The target is a lattice parameter a of 3.96 Å for Pt (fcc), with a tolerance of 0.01 Å. The setting varied is the share of Pt replaced by Ru. Each run uses PET-OMat-S in UPET. Calculations are available only at 0, 25, 50, 75 and 100 %.

The starting point is 25 %. There the value is 3.93 Å.

This value is too low. One run does not show which way to go. A second run is therefore made at 0 %. It gives 3.97 Å. The tolerance is met. The search took two runs in total.